This section shows how the biaxial strain in the plane normal to [001] needed for a volume per atom of 15.86 Å³ in InN (wurtzite) can be found by calculation. We accept a deviation of 0.05 Å³ and use PBE in the unnamed code. The available settings are limited to -1.72, -1.12, 0 and +3.68 %, and the answer must be sought among these.

The first run, at 0 %, gives 16.07 Å³. The current value is too high. From physics we expect the following: stretching a crystal usually gives it more volume. Following this, we continue with −1.12 % and obtain 15.84 Å³. The value agrees with the target of 15.86 Å³ within the tolerance, which concludes the search after two runs.